**The mean nearest-neighbour distance across crystals of space group I4mm and how to hit a target**

We search 11 crystals of space group I4mm for a mean nearest-neighbour distance of 2.74 Å, within 0.03 Å, calculating one candidate after another with PBEsol as implemented in the unnamed code. The candidates and their known mean atomic mass are as follows.

```
candidate    mean atomic mass (u)
LaNi2SiBi                   98.67
HfTiGe2O6                   46.76
VSiGe                       50.55
EuGa3Pt                    111.24
Y4Cu4SeS3O4                 53.06
Sr2Mn2ZnPb3                121.51
Mn2Fe2Co                    56.10
La4Sn3PbO4                  98.58
ZrTiPb2O6                   64.95
SrGa3Pt                     98.37
Sr2Mn2ZnAs3                 71.91
```

Earlier work on crystals of space group I4mm suggests a helpful rule for them: where the mean atomic mass is higher, the mean nearest-neighbour distance is mostly larger as well. This guides the choice.

1. The search opens with HfTiGe2O6, and its mean nearest-neighbour distance is 1.95 Å.
2. Too low, so a higher mean atomic mass is called for. The next choice is Sr2Mn2ZnPb3, at 121.51 u, and it yields 2.90 Å.
3. The last two results, joined by a straight line, suggest a mean atomic mass of about 108.92 u. The closest remaining match is EuGa3Pt, with 111.24 u, giving 2.61 Å.

The search ended without a match. Going by the results so far and the rule that guided the search, the wanted crystal should have a mean atomic mass between 111.24 u and 121.51 u, but none of the untried candidates falls in that range. The closest result was that of EuGa3Pt, at 2.61 Å.